### Matching a wanted volume per atom among crystals of four elements

Among 13 crystals of four elements, I looked for a volume per atom of 13.17 Å³ to within 0.20 Å³, calculating one candidate at a time with rigid-ion Morse in LAMMPS. The mean atomic mass is already known for all candidates, as listed here:

| candidate | mean atomic mass (u) |
|---|---|
| Si2GeSnO8 (Pm) | 31.29 |
| Mg4SiSnO8 (F-43m) | 26.57 |
| Sr2ZrSnO6 (I4/m) | 48.12 |
| SrAl2SnO6 (Imm2) | 35.63 |
| Li4Si3GeO10 (P1) | 19.15 |
| SrCaTi2O6 (Cmmm) | 31.94 |
| Sr3Zr2TiO9 (Cmmm) | 42.48 |
| SrCaTi2O6 (R3) | 31.94 |
| Ca2ZrSnO6 (Fm-3m) | 38.61 |
| SiGeSnO6 (P2) | 35.05 |
| BaSc2TiO6 (R32) | 37.11 |
| Ba2SrSn3O9 (Cmmm) | 57.49 |
| Zn2GeSnO6 (Ima2) | 41.81 |

Among crystals of four elements, earlier results suggest that a higher mean atomic mass mostly goes with a larger volume per atom. That gave me a way to choose. The first candidate is SrAl2SnO6, and its volume per atom comes out as 10.55 Å³. The value is too low, so the next candidate has a higher mean atomic mass: Sr2ZrSnO6, at 48.12 u, giving 13.75 Å³. A straight line through the last two results puts the target at a mean atomic mass of about 45.86 u. Of the remaining candidates, Sr3Zr2TiO9 comes nearest (42.48 u), and it gives 13.61 Å³. Since the value is too high, I chose Zn2GeSnO6, with a mean atomic mass of 41.81 u, which is lower. The result is 15.29 Å³. With Zn2GeSnO6, the value went the wrong way despite the rule of thumb. Clearly the mean atomic mass is not the whole story, and the search continues. Since the value is too high, I chose BaSc2TiO6, with a mean atomic mass of 37.11 u, which is lower. The result is 13.24 Å³. With this, the search is over: this crystal is the one I was after.